# Biaxial strain in the (001) plane and the minimum direct gap of HfTiO4 (C2)

In this example, runs with LDA in VASP 6.6.1 are made at different settings of biaxial strain in the (001) plane until the minimum direct gap of HfTiO4 (C2) lies within 0.030 eV of 2.811 eV. The structures were not relaxed with the method used here but were obtained earlier with PBEsol. Calculations are available only at the following settings: -2, -1, 0, +1 and +2 %.

A first calculation at 0 % gives 2.730 eV. This is too low. One run does not show which direction to take, so a second run is made at −1 %, giving 2.607 eV. The last two results, joined by a straight line, meet the target at about +0.7 %. At +1 %, the available setting closest to this, the result is 2.862 eV. No setting meets the target. The target of 2.811 eV lies between the results for 0 % and +1 %, which are neighbouring settings, but neither result is within the tolerance. The closest is +1 %, with 2.862 eV. A straight line between the two results reaches 2.811 eV at about +0.6 %.

The following table gives the runs in the sequence in which they were carried out.

```
strain (%)  minimum direct gap (eV)
0                             2.730
−1                            2.607
1                             2.862
```